### Target volume per atom: candidates from crystals that contain indium

Runs with PBEsol in VASP 6.6.1 are made on 12 crystals that contain indium, one candidate at a time, to find one with a volume per atom of 16.09 Å³ to within 0.60 Å³. Each candidate's mean atomic mass is already on hand and is given in the table below.

| candidate | mean atomic mass (u) |
|---|---|
| GaIn3AsN3 (P3m1) | 66.4 |
| InNiCuPd (Pmmm) | 85.9 |
| Mn3InAuO8 (Cm) | 46.5 |
| Al2GaInSb2As2 (Pmm2) | 79.0 |
| GaIn5N6 (P31m) | 60.7 |
| InCuAu (half-Heusler) | 125.1 |
| NbInGe2O6 (P4/mmm) | 44.9 |
| Ga2In2AsN3 (Pm) | 60.8 |
| GaIn3N4 (C2/m) | 58.8 |
| InSbOF5 (C2/m) | 43.4 |
| Ga3InN4 (P3m1) | 47.5 |
| Ga3In3Sb2As4 (P3m1) | 91.4 |

For crystals that contain indium, earlier data show a larger volume per atom mostly accompanying a higher mean atomic mass. That trend informs which candidate comes next.

Starting with Al2GaInSb2As2: 27.12 Å³. Above target, hence a candidate with a lower mean atomic mass: InSbOF5, with 43.4 u, giving 15.75 Å³. That is the one. Two runs in all.